Aim: among 12 crystals of the Cu3Au type, find one with a Young's modulus of 124 GPa, within 10 GPa. Candidates are calculated one by one with PW91 in SIESTA. Earlier calculations give the mean nearest-neighbour distance of each candidate:

```
candidate  mean nearest-neighbour distance (Å)
Ag3Au                                     2.95
LuIn3                                     3.26
Pt3Pb                                     2.93
ZnPt3                                     2.78
ScIn3                                     3.21
TaRu3                                     2.76
NiCu3                                     2.53
YIn3                                      3.29
Mn3Si                                     2.54
TaIr3                                     2.77
TaCo3                                     2.57
AgPt3                                     2.83
```

Since a larger mean nearest-neighbour distance has mostly meant a lower Young's modulus for crystals of the Cu3Au type in earlier results, the next candidate is picked by its mean nearest-neighbour distance. First candidate: TaCo3, with a Young's modulus of 343 GPa. The result is too high. Next comes Ag3Au, whose mean nearest-neighbour distance is larger (2.95 Å). It gives 76 GPa. From the last two results, a straight line points to a mean nearest-neighbour distance near 2.88 Å. AgPt3 is nearest among those left, with 2.83 Å, and gives 157 GPa. A straight line through the two latest results reaches the target at a mean nearest-neighbour distance of about 2.88 Å. Next is Pt3Pb, the closest left at 2.93 Å, giving 123 GPa. This is the crystal that was wanted, and the search ends.